Among 11 crystals that contain germanium, the one sought has a longitudinal speed of sound of 6.12 km/s, allowing 0.20 km/s. Its longitudinal speed of sound is obtained candidate by candidate with PET-MAD-S 1.6 in UPET.

For every candidate the mean atomic mass is already available:

| candidate | structure | mean atomic mass (u) |
|---|---|---|
| MgGeO3 | R-3 | 29.0 |
| Ge2SnN4 | R3m | 45.7 |
| Zr2Ge2PCl | P4mm | 65.7 |
| NbWSi2Ge2 | C2/m | 79.7 |
| Ti2V2Si3Ge | Pm | 44.3 |
| Ge5SnN8 | Pm | 42.4 |
| Si2Ge3SnN8 | Pm | 36.1 |
| Si12GeC3 | R3 | 27.9 |
| HfAuGe | I4/mmm | 149.4 |
| SiGe | Pmma | 50.4 |
| GeSn | zinc blende | 95.7 |

For crystals that contain germanium, earlier results show that the longitudinal speed of sound is mostly lower where the mean atomic mass is higher. This rule guides which candidate comes next.

MgGeO3 comes first. Its longitudinal speed of sound is 8.07 km/s. Since the result exceeds the target, NbWSi2Ge2 follows, its mean atomic mass being higher at 79.7 u. The result is 6.30 km/s. With this result, the crystal sought has been found, and the search stops after two runs.